Density of NbRu2Mo (P4/mmm) as a function of biaxial strain in the (100) plane

This memo describes a search for the biaxial strain in the (100) plane at which NbRu2Mo (P4/mmm) has a density of 10.99 g/cm³, with a tolerance of 0.01 g/cm³. The calculations use PET-OMAD-S in UPET. Calculations are available only at the following settings: -0.75, 0, +0.75 and +1.5 %.

An initial run is made at +1.5 % and gives 10.75 g/cm³.

With the result too low, the next setting is chosen on the side indicated by physics: stretching a crystal usually lowers its density. The run at +0.75 % returns 10.82 g/cm³.

From a straight line through the previous two points, the target should be reached at roughly −1.07 %. The next run, at −0.75 %, gives 10.99 g/cm³.

This meets the tolerance, and the search is complete after three runs.

The table below lists each run described above, in the order performed.

| strain (%) | density (g/cm³) |
|---|---|
| 1.5 | 10.75 |
| 0.75 | 10.82 |
| −0.75 | 10.99 |